# Matching a target band gap within crystals of space group I-4m2

One candidate at a time, revPBE runs in FLEUR look for a crystal among 10 crystals of space group I-4m2 with a band gap of 0.692 eV, within 0.060 eV. The structures were relaxed beforehand with PBEsol, a different method.

The mean atomic mass of each candidate is already known:

```
candidate,mean atomic mass (u)
AlB2N3,15
Al2BP3,26
Al2BAsP2,34
Si2SnC3,35
CoNiPt2,127
Fe2CoNi,57
Al2GaAsP2,43
FeCoB2,34
InGeBiTe4,130
AlB2As3,46
```

Earlier results for crystals of space group I-4m2 show that a higher mean atomic mass mostly goes with a smaller band gap, which guides the choice.

AlB2N3 comes first. Its band gap is 3.219 eV. This is too high. The next candidate should have a higher mean atomic mass. CoNiPt2, at 127 u, gives 0.000 eV. To go up, the next choice is Fe2CoNi, whose mean atomic mass of 57 u is lower. It gives 0.000 eV. Since the result falls short of the target, the next candidate is chosen with a lower mean atomic mass. This is Al2BP3, with a mean atomic mass of 26 u, and its calculation yields 0.886 eV. To come down, the next choice is Al2BAsP2, whose mean atomic mass of 34 u is higher. It gives 0.705 eV. That matches the target of 0.692 eV, so this is the crystal sought, found after five runs.